This section follows a search for the share of Cl replaced by Se that gives BeCl2 (Ibam) a lattice parameter b of 9.680 Å, within 0.020 Å, the lattice parameter b being calculated with r2SCAN+D3(BJ) in VASP. It should be kept in mind that the available settings are restricted to 0, 5, 12.5 and 25 %, and no calculation can be performed between or beyond them.

The first run, at 5 %, gives 9.799 Å.
The result exceeds the target. With only one run it is not yet known which way the setting should change, so a second run follows at 12.5 %, and it yields 9.985 Å.
A linear estimate from the last two results places the target at about 0.2 %, so the next run is made at 0 %, the closest setting available, and gives 9.684 Å.
That is close enough to 9.680 Å, so no further run is needed.